Thickness of a film with (010) faces as a control of the ionisation energy in MgGeP2 (Pna2_1)

For MgGeP2 (Pna2_1), we seek the thickness of a film with (010) faces giving an ionisation energy of 5.66 eV, with a tolerance of 0.02 eV, from r2SCAN calculations carried out in VASP. Calculations are available only at 4.1, 8.2, 12.2 and 16.3 Å.

Starting at 12.2 Å, we obtain 5.70 eV.

A single run leaves the direction open, and the value is above the target. We therefore calculate at 16.3 Å as well and obtain 5.65 eV. The result meets the target of 5.66 eV within the tolerance, ending the search after two runs.